**Finding the biaxial strain in the (0001) plane that gives Zn7Se3S4 (R3m) a wanted density**

Question: what biaxial strain in the (0001) plane gives Zn7Se3S4 (R3m) a density of 4.44 g/cm³, within 0.01 g/cm³? Runs at several settings with PET-OMat-S in UPET 0.3.1 answer it. The calculations are limited to -0.75, 0, +0.75 and +1.5 %, and no other settings are possible.

At 0 % the result is 4.51 g/cm³. So far the result is too high. From physics we know that stretching a crystal usually lowers its density. Following that, the next run is at +1.5 %, which gives 4.41 g/cm³.

A straight line through the last two runs reaches the target at about +1.05 %. The nearest available setting is +0.75 %, which gives 4.46 g/cm³. The search ends without a match. The target 4.44 g/cm³ lies between the results for +0.75 % and +1.5 %, which are neighbouring settings, but neither result is within the tolerance. The closer one is +0.75 %, with 4.46 g/cm³. A straight line between the two results reaches the target at about +1.05 %.